We have 10 crystals that contain calcium and want one with a bulk modulus of 156.30 GPa, give or take 5.00 GPa. The bulk modulus is obtained from PBE calculations in GPAW 26.7.0, for one candidate after another.

From earlier calculations, the candidates have these values of mean nearest-neighbour distance:

| candidate | mean nearest-neighbour distance (Å) |
|---|---|
| CaY2Se4 (spinel) | 2.8410 |
| NaCaLaBr6 (P312) | 2.9587 |
| CaY (CsCl type) | 3.5968 |
| CaSiO3 (cubic perovskite) | 1.9589 |
| CaMgRh4O8 (F-43m) | 2.0732 |
| SrCaSn2O6 (Fm-3m) | 2.2082 |
| CaGa2Se4 (I-4) | 2.5174 |
| CaTl (CsCl type) | 3.3745 |
| Sr2CaO3 (P-3m1) | 2.5280 |
| CaPb3Se4 (Pm-3m) | 3.0785 |

In earlier results for crystals that contain calcium, candidates with a larger mean nearest-neighbour distance have mostly had a lower bulk modulus, which points the search in a useful direction.

Our first choice is CaTl. Its bulk modulus is 31.96 GPa.

Too low. The next candidate, CaGa2Se4, has a smaller mean nearest-neighbour distance (2.5174 Å) and gives 21.65 GPa.

This is a step in the wrong direction: CaGa2Se4 departs from the target despite the rule of thumb. So the mean nearest-neighbour distance does not decide everything, and we carry on. To bring the value up, we pick CaSiO3, whose mean nearest-neighbour distance of 1.9589 Å is smaller. This yields 215.04 GPa.

A linear estimate based on the last two results suggests a mean nearest-neighbour distance of about 2.1285 Å. We therefore calculate CaMgRh4O8, whose mean nearest-neighbour distance of 2.0732 Å is the nearest remaining, and find 158.66 GPa.

The search is therefore over: this crystal meets the requirement.